At what shear strain between [100] and [010] does the mean nearest-neighbour distance of Al2Ni (P2_1/m) reach 2.4807 Å, to within 0.0004 Å? In this example we answer that question with PET-OMat-S calculations in UPET. Runs are possible at 0, +1.12, +2.25 and +3.38 %, and at no other settings in between or beyond these.

The first run, at 0 %, gives 2.4860 Å. Our first run sat at one end of the range of settings, and the value it gave was too high. The only way forward is towards the other end, so we try +2.25 % next and obtain 2.4806 Å.

That is close enough to the target of 2.4807 Å, and we can stop. For the record, interpolation between the runs puts exactly 2.4807 Å at about +2.21 %.